For ScAlInN3 (Imm2), we searched for the strain along [001] under uniaxial stress that brings the volume per atom to 10.660 Å³, allowing a deviation of 0.004 Å³, using PBEsol as implemented in GPAW. Runs are available at -1.5, -1, -0.5 and 0 % and at no other settings.

A first run at -0.5 % returns 10.717 Å³. The value so far is too high. Since stretching a crystal usually gives it more volume, the next run moved to -1.5 %, which gave 10.660 Å³. This is close enough to 10.660 Å³ to satisfy the tolerance, and the search stops at this point.